## Reaching a set electron–phonon coupling constant in Ta (bcc) by varying the biaxial strain in the (001) plane

The question is which biaxial strain in the (001) plane gives Ta (bcc) an electron–phonon coupling constant of 1.036, to within 0.005. I answered it with r2SCAN calculations in the unnamed code. Runs are only available at 0, +1, +2 and +3 %.

The first run, at +3 %, gives 1.155. The value from the first run, at the edge of the available settings, is too high. That leaves one direction only, and +1 % gives 1.048.

That moved the right way but too little. At 0 % I get 1.022. Neither 0 % nor +1 % gets within the tolerance of the target, although 1.036 lies between their results and no setting exists between them. +1 % is closest with 1.048, and interpolating between the two gives about +0.5 %.